Suppose we want a crystal with a substitution energy of -1.25 eV, give or take 0.20 eV, among 15 point defects in crystals that contain tin. We calculate the substitution energy of the candidates one by one with PET-MAD-S 1.6, using UPET 0.3.1.

The table below lists the change in volume per atom for each candidate, taken from earlier calculations.

```
candidate    crystal structure                                                                defect  change in volume (%)
Zr6AlSn                   Pm-3                                            Ge-doped, cell of 32 atoms                 -0.35
SnPbTe2                 P4/mmm                                            Se-doped, cell of 32 atoms                 -0.90
SiSn2Pb                 P2_1/m                                            As-doped, cell of 32 atoms                 -1.47
SiSnC                     P3m1                                            Al-doped, cell of 24 atoms                 -2.04
HfTiNi2Sn2              Pmn2_1                                            Bi-doped, cell of 24 atoms                  0.75
SiGe3Sn2                  P3m1                                            Al-doped, cell of 36 atoms                 -1.50
Si2Ge5Sn                  P3m1                                            As-doped, cell of 32 atoms                 -1.09
Sn2Pb3SeS4                  Cm                                            Sb-doped, cell of 30 atoms                  1.86
SiSnC2                     R3m                                            Pb-doped, cell of 28 atoms                  3.64
Rb2SnBr6                 Fm-3m                                            Ba-doped, cell of 36 atoms                 -0.63
SiGe2Sn                    R3m                                            In-doped, cell of 32 atoms                  1.71
Ba2TiSnO6                Fm-3m                                            Ga-doped, cell of 40 atoms                  0.07
SiGeSn2O8                 Imm2                                            Sb-doped, cell of 48 atoms                 -0.24
Si4Ge3Sn4C5                 Pm                                             N-doped, cell of 32 atoms                  0.21
Cu3Ag3Sn2                 Pmm2  Cd-doped, −0.75% biaxial strain in the (100) plane, cell of 32 atoms                  0.61
```

Earlier results for point defects in crystals that contain tin show that those with a larger change in volume per atom mostly have a higher substitution energy. We used this to guide our choice of candidates. The first candidate is As-doped Si2Ge5Sn, and its substitution energy comes out as 0.04 eV. This is too high, so we next take a crystal with a smaller change in volume per atom: Al-doped SiGe3Sn2, whose change in volume per atom is -1.50 %. It gives -0.35 eV. That is too high. The next candidate should have a smaller change in volume per atom, so we choose Al-doped SiSnC, with -2.04 %, and obtain -1.21 eV. With this result the crystal meets the requirement, and the search stops.